We want the pressure at which the change in volume per atom of Zr3GaMo3Sn (R3) comes to −6.615 %, give or take 0.200 %. Calculations with SevenNet-l3i5 in SevenNet should tell us. For this study, runs are limited to 3, 6, 9 and 12 GPa, with nothing in between.

At 6 GPa, the first result is −3.569 %.

Too high so far. One run is not enough to know which way to go, so a second one at 9 GPa follows, giving −5.092 %.

The straight line through the two most recent runs hits the target around 12.0 GPa. At 12 GPa, the nearest available setting, we get −6.475 %.

That is inside the tolerance, so the search stops here after three runs.

The runs described above are gathered in the following table, listed in the order they were run.

```
pressure (GPa)  change in volume (%)
6                             −3.569
9                             −5.092
12                            −6.475
```